At which pressure does the lattice parameter a of NaF (rock salt) come to 4.53 Å, within 0.01 Å? This is determined here by calculations with PBEsol, carried out in Quantum ESPRESSO. Only the settings 0, 2, 4 and 8 GPa were available for the runs.

We start at 0 GPa, where the calculation yields 4.65 Å. At this point the result is too high. It is known that pressure usually shortens the lattice parameters. This points the search toward 2 GPa, where the value is 4.59 Å. A straight line through the last two runs reaches the target at about 4.0 GPa. The nearest available setting is 4 GPa, which gives 4.54 Å. Since this falls within the tolerance, the search is finished.

For reference, the runs described so far are listed below in the order of calculation.

| pressure (GPa) | a (Å) |
|---|---|
| 0 | 4.65 |
| 2 | 4.59 |
| 4 | 4.54 |